This part of the report searches 12 crystals of three elements for one with a formation energy of −0.597 eV/atom, within 0.070 eV/atom, and the formation energy of each candidate is calculated in turn with PBEsol in VASP.

The following table summarises the volume per atom of each candidate as known from earlier calculations.

```json
[
  {"candidate": "CrW3O12", "structure": "P4", "volume per atom (Å³)": 13.119},
  {"candidate": "YAlO3", "structure": "Pnma", "volume per atom (Å³)": 10.129},
  {"candidate": "CdSiO3", "structure": "C2/m", "volume per atom (Å³)": 10.764},
  {"candidate": "Ga4SiO8", "structure": "C2/m", "volume per atom (Å³)": 10.546},
  {"candidate": "ZrTi3H8", "structure": "I4/mmm", "volume per atom (Å³)": 7.473},
  {"candidate": "ScAgO2", "structure": "P3m1", "volume per atom (Å³)": 14.948},
  {"candidate": "Y2MgS4", "structure": "spinel", "volume per atom (Å³)": 24.060},
  {"candidate": "Hg4CI4", "structure": "I4/mmm", "volume per atom (Å³)": 25.512},
  {"candidate": "Li2AlRh", "structure": "F-43m", "volume per atom (Å³)": 13.066},
  {"candidate": "Pb6Te5Se", "structure": "P2/m", "volume per atom (Å³)": 32.560},
  {"candidate": "Cd5TeS4", "structure": "I-4m2", "volume per atom (Å³)": 26.505},
  {"candidate": "ReWO6", "structure": "Fm-3m", "volume per atom (Å³)": 13.577}
]
```

The choice of candidates was guided by earlier results for crystals of three elements, which show that those with a larger volume per atom mostly have a higher formation energy as well. The search begins with YAlO3, for which the calculation gives −3.475 eV/atom. Because the last result is too low, Cd5TeS4 was taken next, as its volume per atom of 26.505 Å³ is larger, and the calculation gives −0.551 eV/atom. This meets the target of −0.597 eV/atom within the tolerance, so the search ends with this crystal after two runs.